The aim is to find the pressure at which the lattice parameter a of Hf3TiO8 (Pmmm) equals 3.5085 Å to within 0.0010 Å. Calculations were performed with PET-OMAD-S in UPET 0.3.1. The computed settings are restricted to 0, 1.5, 3 and 4.5 GPa.

The first run, at 1.5 GPa, gives 3.5196 Å. Because pressure usually shortens the lattice parameters and the present value is too high, setting 4.5 GPa was taken next. It gave 3.5060 Å.

The target is bracketed by the runs at 1.5 GPa and 4.5 GPa. A run at 3 GPa, between them, yields 3.5127 Å. The search ends without a setting within the tolerance. The target of 3.5085 Å falls between the results at 3 GPa and 4.5 GPa, which are neighbours. Of these, 4.5 GPa comes closest with 3.5060 Å. A linear estimate puts the target at about 3.9 GPa.